Among 17 crystals of three elements, a crystal with a band gap of 1.31 eV, within 0.10 eV, was sought. Candidates were calculated one after another with HSE06 in VASP. The structures used here had previously been relaxed with r2SCAN+rVV10. The table below gives the mean atomic mass of every candidate, which was known beforehand.

```
candidate,mean atomic mass (u)
GeTeSe (P-3m1),93.07
Sn2SeS (Pmc2_1),87.11
GeSnO2 (P4mm),55.83
NiPSe3 (R-3),65.32
Hf2TiS6 (P-31m),66.36
GeSn3O6 (R3),52.48
GeSnO4 (P-3m1),42.56
HgPbSe2 (P-6m2),141.43
GeBi4Te7 (P-3m1),150.15
AlGeTe3 (P-31m),96.48
W2TeS3 (P3m1),98.58
Sn3TeSe5 (R3),97.62
Ga2Fe2S5 (P-3m1),45.72
Ge2TeSe (Pmn2_1),87.96
Ge2SeS (Pmc2_1),64.07
Sn8Se7S (P1),95.91
AlB2N3 (P-6m2),15.10
```

In selecting candidates, I relied on the trend found earlier for crystals of three elements: those with a higher mean atomic mass mostly showed a smaller band gap.

The calculation for GeTeSe, the first candidate, gave 0.00 eV.

The result was too low. A candidate with a lower mean atomic mass was therefore chosen, GeSn3O6 at 52.48 u, and it gave 3.41 eV.

From the last two results, a straight line suggested a mean atomic mass of about 77.48 u. Among those left, Sn2SeS was nearest at 87.11 u, and its result was 0.90 eV.

This was too low, so a crystal with a lower mean atomic mass was tried next: Hf2TiS6, with a mean atomic mass of 66.36 u. It gave 1.38 eV.

This was the crystal that had been sought, and the search ended there.